Which of the crystals that contain tungsten has the wanted density

The task is to find which of 11 crystals that contain tungsten has a density of 6.181 g/cm³, within 0.200 g/cm³. We calculate the density for one candidate at a time with SevenNet-l3i5 in SevenNet.

The table below lists the mean atomic mass of each candidate, which is already known.

```
candidate     structure  mean atomic mass (u)
WSiGe            P4/mmm                  94.9
VWO4                 Pc                  49.8
WC          zinc blende                  97.9
ZrWO4                Pc                  56.5
Nb3Al2W3C4         P3m1                  77.7
Ti2TaWSi4          Pmm2                  71.6
NbCrWN3             R32                  61.8
Hf2TiWO8           Pmmm                  59.7
Ti3WO8             C222                  38.0
WMoC              I-4m2                  97.3
Fe2WB3             Amm2                  54.7
```

Within crystals that contain tungsten, earlier results link the two properties. Crystals with a higher mean atomic mass mostly have a higher density, and we pick the next candidate with this in mind. Our first candidate, ZrWO4, gives a density of 7.848 g/cm³. To bring the result down, we choose VWO4, whose mean atomic mass of 49.8 u is lower. Its result is 7.653 g/cm³. Too high. We pick Ti3WO8, whose mean atomic mass is lower at 38.0 u, and obtain 5.090 g/cm³. After three runs, the search ends without a match. Going by the results so far and the rule we used to choose candidates, the crystal we want should have a mean atomic mass between 38.0 u and 49.8 u, but none of the untried candidates falls in that range. The closest result was the one for Ti3WO8, at 5.090 g/cm³.